Calculations with PBEsol in VASP are used to find the share of Cd replaced by Mg at which the volume per atom of CdF2 (fluorite) comes to 13.2 Å³, within 0.2 Å³. The available runs cover 0, 25, 50, 75 and 100 % and nothing in between.

The first run, at 75 %, gives 10.8 Å³. The value is below the target. One point gives no direction, so we try 100 % next and get 9.9 Å³.

Drawing a straight line through the last two points puts the target near 8 %. The closest setting we can use is 0 %, and it yields 13.1 Å³. The value meets the target of 13.2 Å³ within the tolerance. The search is complete after three runs.